# The formation energy of crystals that contain lead and the search for a target value

We look among 13 crystals that contain lead for a formation energy of 1.5681 eV/atom within 0.0500 eV/atom, calculating one candidate after another with rev-vdW-DF2 in CP2K 2026.2.

From earlier calculations, the candidates have the following mean nearest-neighbour distances.

```
candidate	mean nearest-neighbour distance (Å)
RuPbN2 (R3m)	2.02
LaSn2Pb (P4/mmm)	3.48
LaPb3Te4 (Pm-3m)	3.30
SnPbTeSe (P4/mmm)	3.18
SiPbC2 (P-6m2)	1.99
Si3Ge2Pb3C4 (P3m1)	2.15
GaPbTe (R-3m)	2.76
Ca2GaPb (Amm2)	3.06
SnPbAs2 (R3m)	2.71
Ag2PbSbI (P3m1)	2.92
Si5Ge3PbC3 (P3m1)	2.22
SnPbSeS (P4/mmm)	3.03
SnPb4Te4Se (R3m)	3.23
```

Among crystals that contain lead, a larger mean nearest-neighbour distance has mostly gone with a lower formation energy in earlier results, and the choice follows this. Start with RuPbN2: 0.5448 eV/atom. Too low, hence SiPbC2, with mean nearest-neighbour distance 1.99 Å, which is smaller. It gives 1.5891 eV/atom. This crystal is therefore the answer, found after two runs.